## Choosing among films with (100) faces by electron affinity

Which of 10 films with (100) faces has an electron affinity of 2.95 eV, to within 0.20 eV? The electron affinity is calculated for one candidate at a time, with PBE in GPAW 26.7.0.

The table below lists the band gap of every candidate, taken from earlier calculations.

```
candidate        crystal structure    film  band gap (eV)
Sr2HfSnO6(100)                I4/m  11.5 Å           2.67
AlPO4(100)                     I-4   5.1 Å           5.66
Na4ZrCO6(100)                   C2   9.3 Å           2.87
SnO2(100)                   rutile   4.8 Å           1.81
LaNbSi2O8(100)               I-4m2   3.5 Å           1.28
SiO2(100)                   C222_1   4.4 Å           5.37
MgBe2Pb2S5(100)               C2/m   6.4 Å           0.74
SiGeN2O(100)                  P2_1  14.5 Å           2.81
TiBrCl(100)                 P4/nmm   6.9 Å           0.60
Sr2MgB2O6(100)                C2/m  12.0 Å           3.27
```

Previous work on films with (100) faces shows that a larger band gap mostly comes with a smaller electron affinity, which gives us a sensible order in which to try the candidates. For SnO2(100), the first candidate, the calculated electron affinity is 6.22 eV. To bring the value down, we pick a crystal with a larger band gap: SiO2(100), at 5.37 eV. This gives 2.97 eV. The target of 2.95 eV is met within the tolerance, so this is the crystal we wanted.